### Matching a target elastic constant C11 within crystals that contain tin

The task is to find, among 11 crystals that contain tin, one with an elastic constant C11 of 93.22 GPa, to within 2.00 GPa. Each candidate needs its own GFN1-xTB calculation in tblite.

Earlier calculations give the mean nearest-neighbour distance for every candidate. We collect these values in the following table.

<table>
<tr><th>candidate</th><th>structure</th><th>mean nearest-neighbour distance (Å)</th></tr>
<tr><td>Si14GeSn</td><td>P-42m</td><td>2.43</td></tr>
<tr><td>Si9Sn</td><td>I-4</td><td>2.43</td></tr>
<tr><td>Si3Ge6Sn5</td><td>R3m</td><td>2.52</td></tr>
<tr><td>Si2Sn</td><td>I-4m2</td><td>2.50</td></tr>
<tr><td>Si4Ge7Sn3</td><td>R3m</td><td>2.49</td></tr>
<tr><td>Ge5Sn3</td><td>P-43m</td><td>2.54</td></tr>
<tr><td>Si5SnN8</td><td>I-4</td><td>1.77</td></tr>
<tr><td>Si6Ge9Sn</td><td>P3m1</td><td>2.47</td></tr>
<tr><td>Si4Ge5Sn</td><td>R3m</td><td>2.47</td></tr>
<tr><td>SiSn7</td><td>P-43m</td><td>2.70</td></tr>
<tr><td>Ge7Sn</td><td>P3m1</td><td>2.51</td></tr>
</table>

For crystals that contain tin, previous calculations show that mean nearest-neighbour distance and elastic constant C11 mostly move in opposite directions. A larger mean nearest-neighbour distance thus points to a lower elastic constant C11, and we choose accordingly.

For Si14GeSn, the first candidate, you obtain 124.29 GPa. Too high, so you choose Ge5Sn3, whose mean nearest-neighbour distance is larger at 2.54 Å. The calculation gives 92.15 GPa. That matches the target of 93.22 GPa, and the search ends after two runs.